## Biaxial strain in the (001) plane as a means of setting the in-plane stress of Hf2Ge (I4/mcm)

The aim here is to find the biaxial strain in the (001) plane for which Hf2Ge (I4/mcm) has an in-plane stress of -5.000 GPa, within 0.500 GPa, using PET-OMAD-S calculations in UPET. Runs are limited to -2.4, -1.2, +1.2 and +2.4 %, and no intermediate settings are available.

Starting at -1.2 %, we obtain -2.549 GPa. Physically, more stretching needs more tensile stress. As the value so far is too high, the next run was made with -2.4 %, which yields -5.234 GPa. The result is within the tolerance of the target value, so no further runs are needed. Between the runs, the value -5.000 GPa itself would correspond to roughly -2.30 %.